Let me now determine at which biaxial strain in the (001) plane the band gap of Al2Ga3InN6 (Cm) equals 1.59 eV to within 0.01 eV. I calculate it with PBE, running the unnamed code. For this question I work with the settings -2, -1, 0, +1 and +2 % only, because those are the ones at which a run can be done.

At 0 % I obtain 1.67 eV. The value is too high. With only one run I cannot yet tell in which direction to move, so I make a second run at −1 %, which gives 1.69 eV.

The last step went the wrong way, so I try +1 %, on the other side. It gives 1.63 eV. The linear estimate from the last two runs is about +2.3 %. The nearest setting I can use is +2 %, and there I obtain 1.58 eV. That meets the target 1.59 eV within the tolerance, and I stop.